**Thickness of a film with (100) faces required for a specified band gap in NbVO5 (Pmn2_1)**

Target: a band gap of 2.355 eV for NbVO5 (Pmn2_1), tolerance 0.040 eV. Variable: thickness of a film with (100) faces. Calculations: r2SCAN in VASP 6.6.1. The crystal structures were relaxed beforehand with a different method, PBE. Only the settings 3.7, 5.6, 7.4 and 9.3 Å can be run.

Run 1 at 9.3 Å: 1.948 eV. The extreme setting used first gave a value below the target, so the search continues on one side only, with 5.6 Å. The result is 2.440 eV. Results at 5.6 Å and 9.3 Å bracket the target. The next run is at 7.4 Å, which lies between them, and gives 2.338 eV. The target of 2.355 eV is met within tolerance, and the search stops here.